For CdTe (zinc blende), I searched for the share of Cd replaced by Hg that sets its entropy at 298 K to 48.8 J/(K·mol of atoms), within 0.3 J/(K·mol of atoms), using PBEsol in VASP 6.6.1. Only the following settings could be computed: 0, 25, 50, 75 and 100 %.

My first run, at 75 %, gives 51.7 J/(K·mol of atoms). The value is above the target. With only one point I cannot yet tell the direction, so my second run is at 50 %, giving 50.3 J/(K·mol of atoms). The linear estimate from the last two runs is about 23 %. The nearest setting I can use is 25 %, which gives 48.8 J/(K·mol of atoms). Since this is within the tolerance, there was no need for another run.